The aim here is to find at which biaxial strain in the (001) plane the minimum optical phonon frequency of AlRu (CsCl type) comes to 295.9 cm⁻¹, within 2.0 cm⁻¹. I answer this with PBE calculations in CP2K. Calculations can be carried out only at the following settings: -2.4, -1.2, +1.2 and +2.4 %.

The initial calculation at −2.4 % resulted in 317.2 cm⁻¹. Starting from an extreme setting gave a value that was too high. With every remaining setting on one side, +1.2 % was tried next, and the result was 294.9 cm⁻¹. With this value inside the tolerance, I stopped the search after two runs in total.